**Finding the right biaxial strain in the (111) plane for the volume per atom of CdTe (zinc blende)**

For CdTe (zinc blende), we want a volume per atom of 33.71 Å³ (within 0.08 Å³) and ask which biaxial strain in the (111) plane gives it. Calculations with PBEsol in SIESTA were used to find out. Our choice was restricted to the settings we could actually run, which were -2, -1, 0, +1 and +2 %.

The first run, at 0 %, gives 34.42 Å³. Since stretching a crystal usually gives it more volume and our value was too high, it made sense to try -1 % next. That run gave 34.05 Å³.

A linear estimate based on the last two runs gives about -1.9 %. We ran -2 %, as close to that as possible, and obtained 33.66 Å³. That lies within the tolerance of the target, so no more runs are needed.